For SiC (P6_3mc) we set out to find the biaxial strain in the (0001) plane at which its volume per atom reaches 10.503 Å³, within 0.020 Å³, by calculation with PET-OMAD-S in UPET. The calculations could only be carried out at -0.8, 0, +0.8 and +1.6 %, so the answer has to be read from these settings.

Our starting point was 0 %, where the calculation gave 10.350 Å³. The value obtained so far was too low, and since stretching a crystal usually gives it more volume, the search moved to +1.6 %, which gave 10.649 Å³. The last two runs, joined by a straight line, point to about +0.82 %. At +0.8 %, the nearest setting we could use, the calculation gave 10.499 Å³. That is close enough to the target of 10.503 Å³, and no further runs were needed.